Screening films that contain phosphorus by electron affinity

There are 17 candidates, all films that contain phosphorus. The goal is an electron affinity of 3.366 eV, with a tolerance of 0.050 eV. Calculations use HSE06@PBE in GPAW 26.7.0, one crystal at a time. Before these calculations, each structure was relaxed with PBE. Earlier calculations give the band gap of each candidate:

| candidate | crystal structure | film | band gap (eV) |
|---|---|---|---|
| GaAlP2(11-20) | R3m | 9.7 Å | 1.7 |
| GaInAsP(11-20) | R3m | 8.3 Å | 1.8 |
| LiP5(100) | Pna2_1 | 5.2 Å | 1.3 |
| Al5P4N(100) | Imm2 | 7.5 Å | 2.3 |
| AlGa3As2P2(010) | Cm | 9.9 Å | 1.6 |
| Al3Ga2As3P2(100) | Imm2 | 6.0 Å | 1.0 |
| Al2Ga2BiSbP2(11-20) | – | 8 Å, Bi at the surface | 1.6 |
| Al6Sb2AsP3(100) | C2 | 12.3 Å | 1.5 |
| Ga3InP4(11-20) | P3m1 | 7.9 Å | 2.4 |
| InP(110) | zinc blende | 16.8 Å | 1.4 |
| Al2GaAs2P(010) | Cm | 4.0 Å | 2.7 |
| Ga3As2P(010) | Imm2 | 18.0 Å | 1.6 |
| AlGa2As2P(11-20) | P3m1 | 4.0 Å | 2.5 |
| Ga2SbP(11-20) | – | 8 Å, Sb at the surface | 1.8 |
| Mg2PBr(11-20) | R3m | 8.5 Å | 1.9 |
| ZnP2(001) | P2_1/c | 11.2 Å | 0.9 |
| Ga5AsP4(100) | Imm2 | 7.9 Å | 1.9 |

Among films that contain phosphorus, a larger band gap mostly goes with a smaller electron affinity. Earlier results show this. The choice of candidate follows it.

The opening candidate, AlGa3As2P2(010), yields 4.052 eV. Too high. Al5P4N(100), with a larger band gap of 2.3 eV, comes next. It yields 3.889 eV. The value lies above the target. A candidate with a larger band gap is needed. Al2GaAs2P(010), at 2.7 eV, gives 3.362 eV. This is the crystal sought. The search ends.